There are 12 crystals that contain sulfur to choose from. We want one with a minimum direct gap of 0.604 eV, give or take 0.100 eV. We calculate one candidate at a time with r2SCAN in VASP. Before these calculations, the structures had been relaxed with a different method, PBEsol. The mean atomic mass of each candidate is already known. It is listed below.

| candidate | mean atomic mass (u) |
|---|---|
| Li5AgSO2 (P4/mmm) | 23 |
| ZnPbS2 (Cm) | 84 |
| Cd4TeSeS2 (P-4m2) | 90 |
| AuSbS2 (P3m1) | 96 |
| AlCuTeS (I2_12_12_1) | 63 |
| Cd5Te2SeS2 (R3m) | 96 |
| Sr2SeSO2 (R3m) | 53 |
| ZnS (P6_3mc) | 49 |
| TiSn3S8 (R-3m) | 55 |
| K6ZnS4 (P6_3mc) | 39 |
| GeSnTeS (R3m) | 88 |
| Mg3Zn5SeS7 (P3m1) | 44 |

Among crystals that contain sulfur, a higher mean atomic mass mostly goes with a smaller minimum direct gap. This is known from earlier results. It guided my choice. The first candidate is ZnPbS2. Its minimum direct gap comes out as 1.923 eV. This is too high. So we pick a crystal with a higher mean atomic mass: AuSbS2, with 96 u. It gives 0.609 eV. With 0.609 eV, AuSbS2 meets the target. The search took two runs in total.